Which of the crystals that contain magnesium has the wanted effective electron mass

We look for a crystal with an effective electron mass of 0.333 mₑ, allowing 0.010 mₑ, among 15 crystals that contain magnesium. One candidate at a time is calculated with PBE in the unnamed code.

Values of the minimum direct gap for all candidates, known from earlier calculations, are given here.

| candidate | structure | minimum direct gap (eV) |
|---|---|---|
| Mg2CdHgSe4 | Pmm2 | 0.934 |
| Mg6TeSe4S | P3m1 | 1.532 |
| Mg4SiGe3N8 | P1 | 2.606 |
| MgBe3O4 | P3m1 | 4.685 |
| Mg7HgSe2S6 | Cm | 1.861 |
| Mg2PbSe2S | P-3m1 | 1.544 |
| MgGeP2 | Pna2_1 | 1.585 |
| MgPb2Te2Se | P-3m1 | 0.770 |
| Mg2ZnCd4HgTe8 | Imm2 | 0.615 |
| MgZnGe4O10 | Amm2 | 1.881 |
| MgZnCd4Te6 | Cm | 0.842 |
| Mg2ZnCdS4 | Pm | 2.194 |
| MgO | rock salt | 4.461 |
| Mg2ZnGeO4 | R3m | 2.100 |
| Mg3Zn3N4 | P2/m | 0.919 |

Earlier data on crystals that contain magnesium show a tendency that helps here. Those with a larger minimum direct gap mostly also have a larger effective electron mass, and the next candidate is chosen accordingly. The search starts with MgZnGe4O10, which gives 0.255 mₑ. That is too low, so the next candidate has a larger minimum direct gap: Mg4SiGe3N8, with 2.606 eV. It gives 0.277 mₑ. The last two points, on a straight line, reach the target at a minimum direct gap near 4.451 eV. The nearest candidate still untried is MgO (4.461 eV), which gives 0.338 mₑ. With this result the search is complete, and this is the crystal that was looked for.